Among 9 crystals of four elements, one with an elastic constant C12 of 23.20 GPa, within 4.00 GPa, is sought. Calculations use SevenNet-l3i5 in SevenNet 0.13.0, for one candidate at a time.

The table below gives the volume per atom of every candidate. These values come from earlier calculations.

```
candidate    structure  volume per atom (Å³)
AlCo2Ag2Sb        P3m1                  16.8
MgSc4ZnO8        F-43m                  12.2
BaSn2PbSe6      P4/mmm                  29.2
Ba6GaBiO2       P4/mmm                  34.0
Mg2Zn3TeSe4        R3m                  26.2
Cd2BiSbO6           R3                  14.3
Y2TiAlO6        P4/mmm                  11.0
ScAlCu2O4        P-3m1                  11.6
ZnHgAsBr          P3m1                  28.9
```

The choice follows a trend seen in earlier results for crystals of four elements. Those with a larger volume per atom mostly have a lower elastic constant C12.

The search begins with ScAlCu2O4, which gives an elastic constant C12 of 83.97 GPa. The result is too high. We turn to a larger volume per atom and choose Mg2Zn3TeSe4 (26.2 Å³). It yields 34.13 GPa. A linear estimate from the last two results points to a volume per atom near 29.4 Å³. The closest remaining candidate is BaSn2PbSe6 (29.2 Å³). Its result is 125.54 GPa. The calculation for BaSn2PbSe6 moved away from the target. So the rule based on the volume per atom does not always hold. The search proceeds. Since the result is too high, Ba6GaBiO2 comes next. Its volume per atom of 34.0 Å³ is larger. The calculation gives 21.14 GPa. This is the crystal that was looked for. The search took four runs.